For Rh (fcc), the question is at which share of Rh replaced by Ag the volume per atom reaches 16.0 Å³, within 0.1 Å³. Calculations with LDA in GPAW 26.7.0 answer it one run at a time. The calculations can only be carried out at a fixed set of settings, namely 0, 25, 75 and 100 %.

Starting at 75 %, the calculation returns 15.3 Å³.

That is too low, and a single run does not show which way to move, so a second run is made at 100 %. It gives 16.0 Å³.

The value now falls within the accepted range around the target, so the search is complete after two runs.